# Setting the band gap of Ge2Sn2Se3S (single layer) by varying the biaxial strain in its plane

Which biaxial strain in its plane gives Ge2Sn2Se3S (single layer) a band gap of 0.834 eV, allowing 0.009 eV? The answer comes from calculations with rev-vdW-DF2, run in VASP. Runs can only be done at -0.5, 0, +0.5 and +1 %. Nothing in between is available.

Starting at +0.5 %, the calculation returns 0.891 eV. This is too high, and a single run does not show which way to go. A second run at 0 % gives 0.834 eV. This meets the tolerance, which ends the search after two runs.